Calculations with PBEsol in Quantum ESPRESSO are used to find the thickness of a film with (11-20) faces at which ZnSiN2 (P3m1) has a surface energy of 1.15 J/m², within 0.02 J/m². Only the settings 4.6, 6.1, 7.6 and 9.1 Å are supported for runs.

Starting at 7.6 Å, the run returns 1.21 J/m². The result lies above the target. To find the direction, a second run at 9.1 Å is needed, and it gives 1.14 J/m². With this result inside the tolerance, the workflow finishes after two runs.